Calculations with LAMMPS 22 Jul 2025 at the EAM level are used to find the strain along [0001] under uniaxial stress at which Ru (hcp) has a volume per atom of 14.04 Å³ ± 0.03 Å³. The permitted settings are -2, -1, 0, +1 and +2 %. No other values can be requested.

Starting value: 13.58 Å³ at 0 %.

Value so far: too low. Physically, stretching a crystal usually gives it more volume. The search therefore moves to +2 %, with the result 14.04 Å³. That lies within the tolerance, so no further runs are made.